Target volume per atom of PtReTe2S2 (Imm2) via control of biaxial strain in the (100) plane

The question is at which biaxial strain in the (100) plane the volume per atom of PtReTe2S2 (Imm2) equals 22.690 Å³, to within 0.070 Å³. It is answered by PBEsol calculations carried out in VASP 6.6.1. Runs are available only at the following settings: -2, -1, 0, +1 and +2 %.

Run 1, at 0 %: 23.081 Å³. As stretching a crystal usually gives it more volume, a value that is too high indicates on which side to continue. The next run uses -2 % and yields 22.345 Å³. From a linear estimate the target lies at about -1.1 %. At -1 %, the nearest available setting, the value is 22.711 Å³. The search is terminated: the tolerance is satisfied after three runs.